The aim is a density of 9.892 g/cm³ (within 0.200 g/cm³) among 10 crystals of two elements. revPBE calculations in ABINIT 10.8.3 treat one candidate at a time.

The table below lists the known mean atomic mass of every candidate.

| candidate | structure | mean atomic mass (u) |
|---|---|---|
| CaSi2 | P6/mmm | 32 |
| BeAl | CsCl type | 18 |
| SiO2 | I4_1/amd | 20 |
| MgPd | CsCl type | 65 |
| Mg3Sb2 | P-3m1 | 63 |
| GaP | rock salt | 50 |
| SiC | zinc blende | 20 |
| MgAu | CsCl type | 111 |
| InAs | zinc blende | 95 |
| Mg3As2 | P-3m1 | 45 |

Among crystals of two elements, a higher mean atomic mass has mostly gone with a higher density in earlier results. The choice of candidates follows this trend.

The first candidate, SiO2, gives a density of 3.748 g/cm³. Since the value is too low, MgAu is tried next, having a higher mean atomic mass of 111 u. It yields 9.923 g/cm³. With this, the crystal sought is found after two runs.